Search among crystals with the Heusler structure for a target density

Among 8 crystals with the Heusler structure, the one with a density of 10.2 g/cm³, within 0.3 g/cm³, is sought. The density is calculated with HSE06 in the unnamed code for one candidate at a time.

The following table gives the known mean atomic mass of every candidate.

| candidate | mean atomic mass (u) |
|---|---|
| V2FeW | 85.4 |
| TiTaW2 | 149.1 |
| TaAlNi2 | 81.3 |
| VAlNi2 | 48.8 |
| Al2RhIr | 87.3 |
| TaNbW2 | 160.4 |
| MgScZn2 | 50.0 |
| MnGaRu2 | 81.7 |

In earlier results for crystals with the Heusler structure, the density is mostly higher when the mean atomic mass is higher. The selection of candidates is based on this.

The first candidate is Al2RhIr, for which a density of 11.0 g/cm³ is obtained.

A lower mean atomic mass is sought in the next candidate because the last result lies above the target. This leads to TaAlNi2, with 81.3 u, which gives 10.3 g/cm³.

With this result inside the tolerance, the crystal is identified as the one sought, after two runs.